Looking through crystals of three elements for a set volume per atom

Here are 14 crystals of three elements. We want one whose volume per atom comes to 21.61 Å³, within 0.50 Å³. Candidates are calculated one after another with PBE in VASP. Before any calculation, the mean atomic mass of every candidate is at hand:

```
candidate  structure  mean atomic mass (u)
Li2AgBi      Heusler                    83
LiMg2Tl      Heusler                    65
ZrCoP           Pnma                    60
NiPdGe2       P2_1/c                    78
Al5Ga3Sb8         Cm                    82
YAlNi          P-62m                    58
Hf3GeO8         C2/m                    61
Nb2SiN        P4/mmm                    57
Ni2AgSn      Heusler                    86
Tb2Zn2Fe5       R-3m                    81
Ga4AsN3        P-43m                    49
Ti4NbN5         Immm                    35
FeRh3Pb5        Fmmm                   156
CaZnSn2       P4/mmm                    86
```

Past calculations on crystals of three elements point to a trend. A higher mean atomic mass mostly comes with a larger volume per atom. This guides the choice of candidates.

We start with Ni2AgSn. The calculation gives 14.84 Å³. The result falls short. We turn to a crystal with a higher mean atomic mass: FeRh3Pb5, at 156 u. Its result is 21.74 Å³. That makes this crystal the answer. It took two runs to find it.